The aim is to find the biaxial strain in the (001) plane at which the density of Hf3NbO8 (Amm2) reaches 9.53 g/cm³, within 0.02 g/cm³. This is determined by calculations with WC in SIESTA. Runs can be performed at 0, +0.75, +1.5 and +2.25 %, and at no other setting.

The search starts at +2.25 %, with a result of 9.37 g/cm³. It is known that stretching a crystal usually lowers its density. As the value was too low, the search moved to +0.75 %, and the result was 9.59 g/cm³. A linear estimate based on the last two runs points to about +1.16 %, and the nearest available setting, +1.5 %, yields 9.48 g/cm³. The search ends without a match. The settings +0.75 % and +1.5 % are adjacent, and their results bracket the target of 9.53 g/cm³, yet both fall outside the tolerance. The closest result, 9.48 g/cm³, belongs to +1.5 %. A straight line between the two results meets the target at approximately +1.16 %.

The runs described above are given in the table below in chronological order.

| strain (%) | density (g/cm³) |
|---|---|
| 2.25 | 9.37 |
| 0.75 | 9.59 |
| 1.5 | 9.48 |